Among 14 crystals that contain scandium, one with a mean nearest-neighbour distance of 2.31 Å, within 0.02 Å, is sought. Calculations use PET-MAD-S 1.6+D3(BJ) in UPET, one candidate per run. The candidates and their known mean atomic mass values are as follows.

| candidate | structure | mean atomic mass (u) |
|---|---|---|
| BaScGeH | P-6m2 | 64.0 |
| Sc2InN3 | Immm | 41.1 |
| Sc4InN5 | R-3m | 36.5 |
| Ca3Sc2N4 | C2/c | 29.6 |
| MgSc2S4 | spinel | 34.6 |
| Sc2GaN3 | Immm | 33.6 |
| ScN | rock salt | 29.5 |
| LaYScAlO6 | R3 | 39.6 |
| YSc2F9 | P-3m1 | 29.2 |
| Sc4AlN5 | I4/mmm | 27.7 |
| ScAl3N4 | Pm | 22.7 |
| ScAl2InN4 | R3m | 33.7 |
| ScBiSb2Te3Se3 | Pm | 111.7 |
| Sc5In2N7 | C2/m | 39.5 |

Earlier results for crystals that contain scandium show that a higher mean atomic mass mostly goes with a larger mean nearest-neighbour distance. This guides the choice among crystals that contain scandium.

ScAl3N4 is calculated first. Its mean nearest-neighbour distance is 1.90 Å. Since the value falls short of the target, BaScGeH is chosen next for its higher mean atomic mass of 64.0 u. Result: 2.53 Å. By a linear estimate from the last two results, the target lies at a mean atomic mass near 49.6 u. Sc2InN3, at 41.1 u, is the closest remaining candidate and gives 2.23 Å. The mean atomic mass window set by the results and the search rule, 41.1 u to 64.0 u, contains no untried candidate, so the search ends without a match. The closest result was for Sc2InN3, which gave 2.23 Å.